## Which biaxial strain in the (10-10) plane gives MgZnO2 (P3m1) the volume per atom we want?

Calculations with r2SCAN, run in the unnamed plane-wave code, are used here to find the biaxial strain in the (10-10) plane that brings the volume per atom of MgZnO2 (P3m1) to 9.252 Å³ within 0.020 Å³. Here the choice is restricted: a run can be set up at -3, -2, -1 and 0 %, but nowhere else.

A first calculation is made at 0 %. It returns 9.507 Å³.

The result so far is too high, and physics points the way: stretching a crystal usually gives it more volume. Moving accordingly to -2 % gives 9.259 Å³. With that, the target of 9.252 Å³ is met within the tolerance after two runs.